### Crystals that contain tantalum screened by shear modulus

Here we search 12 crystals that contain tantalum for a shear modulus of 98.68 GPa. The tolerance is 3.00 GPa. We calculate one candidate after the other with PET-OMat-S in UPET.

From earlier calculations, each candidate has a known volume per atom. The table collects them.

\begin{tabular}{lr}
\hline
candidate & volume per atom (Å³) \\
\hline
TaAs (NiAs type) & 17.535 \\
Ta6GaPb (Pm-3) & 18.481 \\
Hf2Ta3N5 (R-3m) & 11.114 \\
Ba2TiTaO6 (P4/mmm) & 13.701 \\
TaSi3Ge4 (P-43m) & 23.265 \\
ZrTiTaN3 (P3m1) & 10.836 \\
Ti3Ta2NbC6 (C2/m) & 10.768 \\
Ta4V6SiSn (P-3m1) & 15.496 \\
TaWSiC (Pmm2) & 13.755 \\
TaAlCu2 (P4/mmm) & 14.016 \\
TaNi3 (I4/mmm) & 12.312 \\
TaSbO5 (Pmc2\_1) & 14.145 \\
\hline
\end{tabular}

Earlier results give us a rule of thumb for crystals that contain tantalum. When the volume per atom is larger, the shear modulus is mostly lower. This guides which candidate we try.

We begin with TaSi3Ge4 and get 26.95 GPa. Too low. The next candidate should have a smaller volume per atom. We choose TaAs, whose volume per atom is 17.535 Å³, and get 100.49 GPa. So the search ends here, after two runs. This is the crystal we wanted.